Which of 13 crystals of two elements has a band gap of 8.164 eV, within 0.300 eV? Candidates were calculated one at a time with HSE06 in VASP 6.6.1. The crystal structures had been relaxed with PBEsol beforehand. For all candidates the mean atomic mass was known in advance:

```
candidate         mean atomic mass (u)
MnTe (rock salt)                 91.27
BN (rock salt)                   12.41
V2O5 (P-1)                       25.98
LiF (rock salt)                  12.97
TiO2 (Pnma)                      26.62
HfS2 (Fd-3m)                     80.87
ScF3 (P-3m1)                     25.49
In2Te3 (Imm2)                   122.49
AlAs (wurtzite)                  50.95
AlAs (NiAs type)                 50.95
GdZn (CsCl type)                111.31
SiGe (R-3m)                      50.36
CoF3 (ReO3 type)                 28.98
```

The choice was guided by earlier results for crystals of two elements, in which a higher mean atomic mass mostly went with a smaller band gap.

The calculation for GdZn, taken first, gave 0.000 eV.

This was too low, so a crystal with a lower mean atomic mass came next: V2O5, whose mean atomic mass was 25.98 u. It gave 3.310 eV.

Since the value fell short of the target, LiF, with its lower mean atomic mass of 12.97 u, was taken next, giving 11.565 eV.

The result was too high. Next came ScF3, with a higher mean atomic mass of 25.49 u, which gave 8.206 eV.

The crystal sought had been found, after four runs.